Which strain along [100] under uniaxial stress gives the wanted density for WMo7N8 (P2/m)

Target: a density of 9.863 g/cm³ for WMo7N8 (P2/m), within 0.008 g/cm³. The setting to vary is the strain along [100] under uniaxial stress. All runs use PBE in VASP. Settings are fixed in advance. They are 0, +1, +2 and +3 %, and runs are possible at these only.

The search starts at 0 %. The result is 9.918 g/cm³.

The value so far is too high. It is known that stretching a crystal usually lowers its density. The next setting is therefore +1 %. It gives 9.865 g/cm³. This is within the tolerance. The search ends.